### A target change in volume per atom among indium-doped crystals

Among 10 indium-doped crystals, we look for a change in volume per atom of 0.90 %, within 0.10 %. Calculations with r2SCAN in VASP 6.6.1 handle one candidate at a time.

Previous work has computed the distance to the site's neighbours for each candidate. The table collects these values.

```
candidate   crystal structure                      defect  mean distance to neighbours (Å)
PtBi2                    P31m  In-doped, cell of 27 atoms                            2.761
Si4GeSn2C5                 Pm  In-doped, cell of 24 atoms                            2.355
Mg3ZnGe2O8               R-3m  In-doped, cell of 28 atoms                            2.028
SiGeSn2O8                Cmmm  In-doped, cell of 24 atoms                            2.108
Ge3Sn                  P6_3mc  In-doped, cell of 32 atoms                            2.640
NaLiGeTeO6                 R3  In-doped, cell of 40 atoms                            2.139
AlBN2                   P-4m2  In-doped, cell of 32 atoms                            2.033
Si7SnC8                 F-43m  In-doped, cell of 32 atoms                            2.174
NaCdSb                   Pnma  In-doped, cell of 24 atoms                            2.942
Li2CdPb               Heusler  In-doped, cell of 32 atoms                            2.982
```

Past calculations on indium-doped crystals point to a trend. A larger distance to the site's neighbours mostly comes with a smaller change in volume per atom. This guides the choice of candidates.

The search opens with In-doped Mg3ZnGe2O8. Its change in volume per atom is 3.74 %. The result is too high. The next pick is In-doped PtBi2, with a larger distance to the site's neighbours of 2.761 Å. It returns -0.91 %. A linear estimate from the last two results points to a distance to the site's neighbours near 2.476 Å. The closest remaining candidate is In-doped Si4GeSn2C5, with 2.355 Å. Its result is -0.17 %. The result falls short. We turn to a crystal with a smaller distance to the site's neighbours: In-doped AlBN2, at 2.033 Å. Its result is 3.04 %. A straight line through the last two results puts the target at a distance to the site's neighbours of about 2.248 Å. Of the candidates left, In-doped Si7SnC8 comes nearest, at 2.174 Å. It gives 2.75 %. Here the search comes to an end. The results and the guiding rule suggest that the distance to the site's neighbours of the wanted crystal lies between 2.174 Å and 2.355 Å. Every untried candidate lies outside that range. The best result, -0.17 %, belonged to In-doped Si4GeSn2C5. That closes the search after five runs.